Calculations with PBE in VASP 6.6.1 locate the strain along [010] under uniaxial stress that brings the uniaxial stress of ZrHfCo4Si4 (Cmmm) to 4.037 GPa, within 0.700 GPa. The computed data cover only the settings -3, -1.5, +1.5 and +3 %.

A first calculation at −3 % yields −7.366 GPa. The result is too low, and because more stretching needs more tensile stress, the correction points toward −1.5 %. The run there gives −3.788 GPa. A straight line through the last two runs reaches the target at about +1.8 %, and the nearest available setting, +1.5 %, gives 3.831 GPa. This is within the tolerance of the target, and the search ends.